## Identifying a crystal with a specified electronic permittivity among crystals that contain scandium

We looked for an electronic permittivity of 5.127, within 0.090, among 15 crystals that contain scandium. One candidate at a time was calculated with r2SCAN in the unnamed code. For each candidate, the band gap has been calculated previously. The values are collected below.

| candidate | structure | band gap (eV) |
|---|---|---|
| YScO3 | Cm | 4.37 |
| Y2ScCuAg2O6 | C2 | 2.56 |
| Sc2O3 | C2/m | 4.37 |
| ScAl2GaN4 | Pm | 3.72 |
| ScInO3 | Cm | 3.07 |
| MgSc2HfO6 | R3 | 5.13 |
| Sc2CuAgS4 | I-42m | 1.61 |
| ScAlN2 | Pna2_1 | 3.42 |
| Sc2Ge2O7 | C2/m | 5.07 |
| ScAlGa2N4 | P-42m | 3.00 |
| ScAl2InO6 | Cm | 4.01 |
| ScNbO4 | P2/c | 4.00 |
| Sc3AlIn2N6 | P31m | 2.04 |
| YScV2O8 | I-4 | 2.86 |
| YScAl2O6 | Imm2 | 4.36 |

For crystals that contain scandium, earlier results indicate that the electronic permittivity is mostly lower where the band gap is larger. The choice of candidates follows this trend.

The first candidate was YScAl2O6, with an electronic permittivity of 4.048. To raise the result, the next candidate needed a smaller band gap. ScAlGa2N4, with 3.00 eV, gave 5.521. A linear estimate based on the last two results points to a band gap of about 3.36 eV. The next candidate was therefore ScAlN2, at 3.42 eV, which gave 5.363. Drawing a straight line through the last two results gives a band gap of about 4.05 eV for the target. We chose ScAl2InO6, at 4.01 eV, and obtained 3.709. A linear estimate from the last two results places the target near a band gap of 3.50 eV. The closest remaining candidate is ScAl2GaN4 (3.72 eV), which gave 5.113. It is therefore the crystal that was looked for. The search required five runs.